The following runs, performed with PBE in VASP 6.6.1, seek the shear strain between [11-20] and [1-100] that brings the band gap of Mg3Cd3Te5Se (P3m1) to 1.091 eV, with a tolerance of 0.005 eV. Calculations are available only at the following settings: 0, +1.5, +3 and +4.5 %.

The initial setting is 0 %, and the corresponding result is 1.158 eV. At the extreme setting used first, the value was too high. This leaves only the settings on one side to be tried. The run at +3 % gives 1.090 eV. This value meets the target of 1.091 eV within the tolerance, which concludes the search. If the runs are interpolated, a value of precisely 1.091 eV corresponds to a setting of approximately +2.96 %.